For AlGa2N3 (Cc), the strain along [100] under uniaxial stress is varied until the volume per atom reaches 11.42 Å³ within 0.01 Å³. Each run is a PBE calculation in SIESTA. At present, the runs are limited to -1.5, -1, -0.5 and 0 %.

The first run, at 0 %, gives 11.48 Å³.
It is known that stretching a crystal usually gives it more volume. With the current value too high, the next setting is −1 %, and it gives 11.42 Å³.
With the target of 11.42 Å³ met within the tolerance, the search ends.